At which biaxial strain in the (010) plane does the minimum direct gap of Si2GeN4 (P2_1/m) reach 3.533 eV, within 0.020 eV? We answer this with PBEsol calculations in Quantum ESPRESSO 7.5. We can run the calculation only at -1, -0.5, 0, +0.5 and +1 %.

The first run, at 0 %, gives 3.784 eV. We are above the target but cannot yet tell which way to move, so we calculate at -1 % as well. This gives 3.962 eV. A linear estimate from the last two runs places the target near +1.41 %. We run at +1 %, the closest available setting, and obtain 3.544 eV. This meets the target 3.533 eV within the tolerance and ends the search after three runs.